**Screening crystals of space group R3m by volume per atom**

The runs below search 11 crystals of space group R3m for one with a volume per atom of 29.1 Å³, within 0.8 Å³. Candidates are taken in turn, and each is calculated with LDA in VASP 6.6.1.

The table below gives the mean atomic mass of each candidate, which was already known before the search began.

```
candidate	mean atomic mass (u)
MgHgSe2	96
Cd4HgRh2Si	111
GeSb2Te4	118
ScZnInO4	41
GaAlN2	31
ZnHgTeS	106
ScAlMgO4	23
BiSbTe2Se	133
MgAl3GaCdO8	30
InAlN2	42
InAuSb2	139
```

The choice of candidates followed a trend seen in earlier results for crystals of space group R3m, where a higher mean atomic mass mostly comes with a larger volume per atom. The search starts with Cd4HgRh2Si, whose volume per atom comes out at 18.6 Å³. That result is too low, so the next candidate is a crystal with a higher mean atomic mass: InAuSb2, whose mean atomic mass is 139 u. It gives 30.6 Å³. A linear estimate from the last two results suggests a mean atomic mass of about 136 u. Among the crystals not yet calculated, BiSbTe2Se is the closest, at 133 u, and its result is 30.0 Å³. That result is too high, so the next candidate is a crystal with a lower mean atomic mass: GeSb2Te4, whose mean atomic mass is 118 u. It gives 29.4 Å³. With this the search ended, since this crystal meets the target of 29.1 Å³, after four runs in total.